Among 11 films with (11-20) faces, an ionisation energy of 4.64 eV (tolerance 0.07 eV) is sought. Each candidate is calculated in turn with LDA using SIESTA 5.4.2. Before these calculations, all structures were relaxed with PBEsol. Candidates and their band gap, from prior calculations:

<table>
<tr><th>candidate</th><th>crystal structure</th><th>film</th><th>band gap (eV)</th></tr>
<tr><td>In3SbAs2(11-20)</td><td>P3m1</td><td>4.4 Å</td><td>1.406</td></tr>
<tr><td>MgCdSe2(11-20)</td><td>P3m1</td><td>8.5 Å</td><td>2.104</td></tr>
<tr><td>InBAs2(11-20)</td><td>R3m</td><td>3.8 Å</td><td>1.164</td></tr>
<tr><td>ZnCdO2(11-20)</td><td>P3m1</td><td>10.1 Å</td><td>0.751</td></tr>
<tr><td>ZrZnO3(11-20)</td><td>R3c</td><td>7.9 Å</td><td>3.267</td></tr>
<tr><td>Pb2TeS(11-20)</td><td>R-3m</td><td>4.4 Å</td><td>1.428</td></tr>
<tr><td>GaAlP2(11-20)</td><td>P3m1</td><td>11.5 Å</td><td>1.415</td></tr>
<tr><td>Cs4CuRhC4(11-20)</td><td>P-3m1</td><td>8.4 Å</td><td>0.758</td></tr>
<tr><td>GaAlAs2(11-20)</td><td>R3m</td><td>6.0 Å</td><td>0.247</td></tr>
<tr><td>GeSnTeSe(11-20)</td><td>R3m</td><td>6.3 Å</td><td>0.435</td></tr>
<tr><td>ZnHgS2(11-20)</td><td>P3m1</td><td>5.9 Å</td><td>2.096</td></tr>
</table>

The choice follows a trend seen in earlier results for films with (11-20) faces: where the band gap is larger, the ionisation energy is mostly higher. The first candidate is Cs4CuRhC4(11-20), with a calculated ionisation energy of 1.70 eV. This is too low, so the next candidate has a larger band gap: ZrZnO3(11-20), with 3.267 eV. It gives 6.52 eV. From the last two points, a linear estimate points to a band gap of roughly 2.288 eV. MgCdSe2(11-20), with 2.104 eV, is the nearest candidate left. Its result is 6.29 eV. Since the value is above the target, a candidate with a smaller band gap follows: InBAs2(11-20), at 1.164 eV. Result: 5.41 eV. The search stops here with no match. For the band gap, the results so far and the search rule give a range of 0.758 eV to 1.164 eV, which contains no untried candidate. In total, four runs were made, and the closest was InBAs2(11-20) with 5.41 eV.